Which of the crystals of space group P4mm that contain platinum has the wanted lattice parameter a?

We look for a lattice parameter a of 3.885 Å, to within 0.040 Å, among 12 crystals of space group P4mm that contain platinum, calculating the candidates one by one with PBE in the unnamed plane-wave code. The mean atomic mass needs no new calculation. The values for all candidates are these:

```
candidate    mean atomic mass (u)
Hf2Pt3Ir3B2                   154
Ni2Pt2Si3Ge                    83
Co3NiPtSi5                     57
Hf2Co3Pt3B2                   114
Hf2Pt3Rh3B2                   127
PtIrRu3Si5                     83
Zr2Pt3Ir3B2                   137
Ti2Pt3Ir3B2                   128
Fe2Co2Au3Pt                   127
TiPtRu3Si5                     69
NiPtIr3Si5                     97
PdPtRu3Si5                     75
```

Among crystals of space group P4mm that contain platinum, a higher mean atomic mass has mostly gone together with a larger lattice parameter a in earlier results. This helps us decide which candidate to try. The first candidate is NiPtIr3Si5, and its lattice parameter a comes out as 2.866 Å. Since this falls short, the next candidate should have a higher mean atomic mass. We take Hf2Pt3Ir3B2, with 154 u, and get 3.971 Å. The result is above the target, so we pick a crystal with a lower mean atomic mass. Zr2Pt3Ir3B2, at 137 u, gives 3.972 Å. The rule of thumb fails for Zr2Pt3Ir3B2, whose result lies further from the target. So the mean atomic mass is not all that counts. We continue. To bring the result down, we choose Ti2Pt3Ir3B2, whose mean atomic mass is lower at 128 u. The calculation gives 3.912 Å. Its value matches the target of 3.885 Å within the tolerance, so this is the crystal the search was meant to find.